The question for Ge2Bi2Te5 (P-3m1) is which biaxial strain in the (0001) plane puts its density at 7.167 g/cm³, allowing 0.009 g/cm³ either way. We find out with r2SCAN+rVV10 calculations in VASP. The settings available for the runs were -2.4, -1.6, -0.8 and 0 %, and no others.

Our first run is at 0 %, and it comes out at 7.107 g/cm³. The value so far is too low. Since stretching a crystal usually lowers its density, the next setting should lie on the side that corrects this, so we try -0.8 %, which gives 7.168 g/cm³. Since the result now agrees with the target within the tolerance, no further runs are needed.